For GeBiSbSe4 (I-4m2), which pressure brings the density to 7.20 g/cm³, within 0.04 g/cm³? We calculate it with LDA, using SIESTA. The settings we can actually compute are 0, 2, 4 and 8 GPa, and no others.

The first calculation is at 0 GPa, and it gives 6.47 g/cm³. The current value is too low, and pressure raises the density. So the next run uses 2 GPa. The result is 6.68 g/cm³. A straight line through the last two runs reaches the target at about 7.0 GPa. The nearest available setting is 8 GPa, and it gives 7.22 g/cm³. So 8 GPa does it, giving 7.22 g/cm³. In total we needed three runs.